The question was which biaxial strain in the (100) plane brings the density of In2Ge2O7 (C2/m) to 5.674 g/cm³, give or take 0.010 g/cm³. I answered it with MACE-MPA-0 runs in MACE. We can only run it at -3.6, -2.4, -1.2 and 0 %.

At 0 %, the result was 5.454 g/cm³. The value so far is too low. We know that stretching a crystal usually lowers its density. So I tried -1.2 % next. It gives 5.524 g/cm³. From the last two runs, a linear estimate gives roughly -3.8 %. So I ran -3.6 %, the nearest setting. That gave 5.671 g/cm³. This lies within the tolerance of the target. The search took three runs.